Using UPET at the PET-OMat-S level, we searched for the biaxial strain in the (0001) plane giving Zn3AlInO6 (R3m) a strain normal to the plane of 0.4 %, within 0.1 %. Only -1, -0.5, +0.5 and +1 % can be used as settings for the runs.

We started at +0.5 %, which gives −0.4 %.
The current value is too low. As a crystal that is stretched in a plane usually gets thinner across it, −1 % is the sensible next step, and it gives 0.8 %.
Linearly, the target should lie near −0.50 %. The closest setting available is −0.5 %, and it gives 0.4 %.
That meets the tolerance, and the search finishes after three runs.